The aim is the pressure that brings the volume per atom of Al3GaO6 (R3) to 8.54 Å³ within 0.02 Å³. The calculations use LDA in GPAW. Calculations are available only at 0, 4, 8 and 12 GPa.

The calculation at 0 GPa, the starting point, gives 8.72 Å³. It is known that pressure lowers the volume per atom. As the result was too high, the search moved to 8 GPa and obtained 8.47 Å³. From the last two runs, a linear estimate puts the target at about 5.8 GPa. The closest available setting is 4 GPa, which gives 8.59 Å³. Although 8.54 Å³ falls between the results for the adjacent settings 4 GPa and 8 GPa, neither lies within the tolerance. The closest result is 8.59 Å³, from 4 GPa. A linear estimate between the two places the target at about 5.7 GPa.